### Dependence of the Young's modulus of Zn4TeSe2S (P-42m) on share of Zn replaced by Cd

At which share of Zn replaced by Cd does the Young's modulus of Zn4TeSe2S (P-42m) come to 53.3 GPa, within 1.0 GPa? This is determined from PET-OMAD-S calculations carried out in UPET. The set of settings at which runs are possible is limited to 25, 50, 75 and 100 %.

The first run, at 75 %, gives 46.4 GPa.

This is too low, and a single run does not show in which direction to move. A second run is therefore made at 50 %, giving 53.1 GPa. With this result inside the tolerance, the search ends.